The task is set for Cd2HgS3 (I-4m2). At which biaxial strain in the (001) plane does its mean nearest-neighbour distance come to 2.5342 Å, within 0.0009 Å? Calculations with PBEsol in VASP 6.6.1 are used to answer this. Only the settings -2, -1, 0, +1 and +2 % are available for runs.

The starting point is 0 %. There, 2.5299 Å is found.

+2 % is chosen next. The reason is that the current value is too low and stretching a crystal usually moves its atoms apart. The run at +2 % gives 2.5388 Å.

The target is placed at about +1.0 % by a straight line through the last two runs. The run at +1 %, the nearest setting, gives 2.5343 Å.

This lies within the tolerance of the target. The search is finished after three runs.